We want to find the biaxial strain in the (0001) plane at which HfS2 (CdI2 type) has a maximum zone-centre phonon frequency without LO shift of 314.8 cm⁻¹, allowing 2.0 cm⁻¹ either way. Each run is a calculation with MACE-MPA-0+D3(BJ) in MACE 0.3.16. Runs are available at -3, -1.5, 0, +1.5 and +3 % and at no other settings.

A first calculation at 0 % yields 333.6 cm⁻¹. We are above the target, so we need a second point to see the trend. At -3 % we get 349.6 cm⁻¹. The straight line through our last two points crosses the target near +3.5 %. Running at +3 %, the closest setting, gives 316.2 cm⁻¹. This result is close enough to the target, so the search stops after three runs.